# Setting the volume per atom of Pt5TeSe8S (P3m1) by variation of biaxial strain in the (0001) plane

At which biaxial strain in the (0001) plane does the volume per atom of Pt5TeSe8S (P3m1) reach 20.88 Å³, within 0.01 Å³? This is determined by calculations with rev-vdW-DF2 in VASP 6.6.1. Only the settings 0, +0.75, +1.5 and +2.25 % are available for calculation.

Starting at 0 %, a value of 20.65 Å³ is found. The value so far is too low. Since stretching a crystal usually gives it more volume, the next setting was taken on the side this indicates: +1.5 %, which gave 20.79 Å³.

A straight line through the last two runs reaches the target at about +2.46 %. The nearest available setting, +2.25 %, gives 20.88 Å³. This meets the target of 20.88 Å³ within the tolerance. No further runs were made.